The question is which pressure brings the volume per atom of Sc2SeS2 (I-4m2) to 21.2 Å³ within 0.1 Å³. It is answered by runs with LDA in GPAW 26.7.0. Results can be obtained at 0, 1.5, 3 and 6 GPa only.

The search begins at 0 GPa, which gives 22.7 Å³. So far the value is too high. It is known that pressure lowers the volume per atom. This points to 3 GPa as the next setting. The result is 21.9 Å³. A linear estimate from the last two runs puts the target at about 5.6 GPa. The closest setting on offer is 6 GPa. It gives 21.2 Å³. The result is close enough to the target. No further runs are needed.

All runs are listed below in the order they were made.

```
pressure (GPa)  volume per atom (Å³)
0                               22.7
3                               21.9
6                               21.2
```